Among 12 crystals of space group Cm, a crystal is sought with a band gap of 2.34 eV, within a tolerance of 0.10 eV. The band gap of each candidate is calculated in turn with HSE06, using VASP 6.6.1. These calculations start from structures that had already been relaxed with r2SCAN. The table below gives the mean atomic mass of every candidate, which is known in advance.

\begin{tabular}{lr}
\hline
candidate & mean atomic mass (u) \\
\hline
Ag4TeSeS4 & 76.6 \\
Si2GeSn3N8 & 42.6 \\
Ba2CuAgO3 & 70.6 \\
Ca2Fe2BrClO4 & 37.1 \\
Sc3AlInN5 & 34.7 \\
CuAgGeS3 & 56.7 \\
TaNbAsP & 94.9 \\
Al3SbAsP & 51.4 \\
CdCu2SnTeSe3 & 90.3 \\
GaInAsP & 72.6 \\
Ga6As5P & 68.7 \\
Ti2SnPb3O9 & 65.3 \\
\hline
\end{tabular}

For crystals of space group Cm, earlier results suggest that a higher mean atomic mass usually accompanies a smaller band gap, and the candidates are chosen with this in mind. For Ag4TeSeS4, the first candidate, the calculation yields 0.00 eV. Being too low, this value points to a crystal with a lower mean atomic mass. Ca2Fe2BrClO4, with 37.1 u, is calculated next and gives 2.82 eV. Drawing a straight line through the two most recent results, the target corresponds to a mean atomic mass of approximately 43.8 u. The closest remaining candidate is Si2GeSn3N8, at 42.6 u, which gives 2.40 eV. Si2GeSn3N8 meets the target with 2.40 eV.